This search looked for a crystal among 10 crystals that contain antimony whose minimum direct gap came to 1.73 eV within 0.10 eV, calculating each candidate in turn with r2SCAN+rVV10 in VASP. Structural relaxation had been carried out earlier with a different method, PBE.

Each candidate was listed with its mean atomic mass, which was known beforehand.

```
candidate    structure  mean atomic mass (u)
InSbTeS2          Imm2                    86
Al3SbP2           P3m1                    44
Al5SbAs4           R3m                    56
Al4SbP3           Amm2                    40
BSb        zinc blende                    66
KSbN2O8            R-3                    26
TaSbO5            P2/m                    55
Ga4SbAsP2           Cm                    67
B3SbP2            P3m1                    36
Cu2BiSbS4       P2_1/m                    73
```

Since earlier results for crystals that contain antimony had mostly paired a higher mean atomic mass with a smaller minimum direct gap, this relation was used to pick the next candidate.

First, Ga4SbAsP2 was calculated, giving 0.20 eV.

This was too low, so a crystal with a lower mean atomic mass came next: B3SbP2, with 36 u. It gave 1.69 eV.

This crystal was the one sought, and no further candidates were examined.